Here is the question. Which of these 13 crystals that contain gallium has a formation energy of -0.2995 eV/atom, within 0.0300 eV/atom? We calculate the formation energy one candidate at a time, with SevenNet-0+D3(BJ) in SevenNet. Earlier calculations already give the mean nearest-neighbour distance for each candidate. The table shows them.

```
candidate	structure	mean nearest-neighbour distance (Å)
AlGaIn2O6	R3	1.9694
Ga6In2Se5S3	P3m1	2.4691
Ga4BiSb3	P-4m2	2.6649
Ga2TeSe	P-6m2	2.5008
GaInTe2	R3m	2.6977
GaAlAs2	R3m	2.4528
Ga4GeSb2Te	Cm	2.5565
AlGaBP3	Pm	2.1375
Ga2In3Sb5	C2	2.7162
AlGa4N5	R3m	1.9337
Ga4TeSeS2	P3m1	2.4383
Al3Ga4As7	C2	2.4508
Ga4TeSe2S	P3m1	2.4549
```

Here is a rule of thumb for crystals that contain gallium. When the mean nearest-neighbour distance is larger, the formation energy is mostly higher, too. Earlier results support this, and we use it to choose.

We calculate AlGa4N5 first and get -0.7981 eV/atom. That is too low. So we want a crystal whose mean nearest-neighbour distance is larger. We take AlGaBP3, with a mean nearest-neighbour distance of 2.1375 Å. It gives -0.2987 eV/atom. This meets -0.2995 eV/atom within the tolerance. So the search has found its crystal.